We look for the biaxial strain in its plane at which Al2BN3 (single layer) has a minimum optical phonon frequency of 215.4 cm⁻¹, within 4.0 cm⁻¹. The runs use PBE in GPAW. Calculations exist for -2, -1, 0, +1 and +2 % and for no other settings.

A first calculation at 0 % returns 190.6 cm⁻¹. That is too low. We need a second point to see the trend and choose -2 %. The result is 108.4 cm⁻¹. The linear estimate is about +0.6 %. We use +1 %, the nearest setting, and obtain 203.4 cm⁻¹. Still short of the target. We go on to +2 %, which gives 214.0 cm⁻¹. That matches 215.4 cm⁻¹ within the tolerance, and the search is done.